Which uniaxial strain along x gives HfSi2 (Cmcm) a shortest interatomic distance of 2.424 Å, within 0.002 Å, is determined here by calculations with PBE in the unnamed code. Runs could be performed at -5.13, 0, +0.65 and +2.01 % and at no other settings.

To begin with, a run at −5.13 % gives 2.391 Å.

The value so far was too low. Since stretching a crystal usually moves its atoms apart, the next run moved to 0 %, which gave 2.421 Å.

Drawing a straight line through the last two results puts the target near +0.51 %, so the next run is at +0.65 %, the closest setting available. It gives 2.425 Å.

Since this is within the tolerance of the target value, the search was complete after three runs.